We want to know at which pressure the electronic permittivity of AsF5 (I4/m) comes to 2.321, allowing 0.008 either way. PBE+D3(BJ) calculations in Quantum ESPRESSO will tell us. In this exercise, calculations are limited to 0, 0.5, 1, 1.5 and 2 GPa.

Our first run is at 0.5 GPa. The result is 2.214. Too low so far. Since one run says nothing about the direction, we add a run at 1.5 GPa. It gives 2.288. Drawing a straight line through the last two results, we expect the target at about 1.95 GPa. We run at the closest available setting, 2 GPa, and get 2.316. This lies within the tolerance of the target, so no further runs are needed.